# Point defects in crystals that contain gallium screened by substitution energy

Among 11 point defects in crystals that contain gallium, one with a substitution energy of 0.947 eV, within 0.100 eV, was sought. Each candidate was calculated in turn with PBEsol in VASP 6.6.1. Before the search, the change in volume per atom of each candidate was already known from earlier calculations:

| candidate | crystal structure | defect | change in volume (%) |
|---|---|---|---|
| Al2Ga3InN6 | P3m1 | Hg-doped, cell of 36 atoms | 2.3 |
| Sc3Ga2N5 | C2/m | O-doped, cell of 30 atoms | -0.1 |
| GaIn3S6 | R3 | Ge-doped, cell of 30 atoms | -0.8 |
| Al2Ga3Sb5 | R3m | Cd-doped, cell of 30 atoms | 0.9 |
| AlGaIn2As4 | R3m | Cd-doped, cell of 32 atoms | 0.9 |
| AlGa2In2P5 | R3m | Mg-doped, cell of 30 atoms | -0.6 |
| GaBi | zinc blende | Cd-doped, cell of 32 atoms | 0.4 |
| ScGaN2 | P3m1 | Si-doped, cell of 36 atoms | -0.3 |
| AlGa5N6 | R3 | As-doped, cell of 48 atoms | 3.2 |
| Al5GaAs6 | Pmm2 | S-doped, cell of 24 atoms | -0.7 |
| GaB2P3 | P3m1 | Se-doped, cell of 24 atoms | 0.7 |

In earlier results for point defects in crystals that contain gallium, those with a larger change in volume per atom mostly also had a higher substitution energy, and this trend guided the search. The first candidate was Cd-doped GaBi, with a substitution energy of 0.217 eV. To raise the value, a larger change in volume per atom was needed. Cd-doped AlGaIn2As4, with a change in volume per atom of 0.9 %, came next and gave 0.895 eV. This was the crystal that had been looked for, and the search ended after two runs.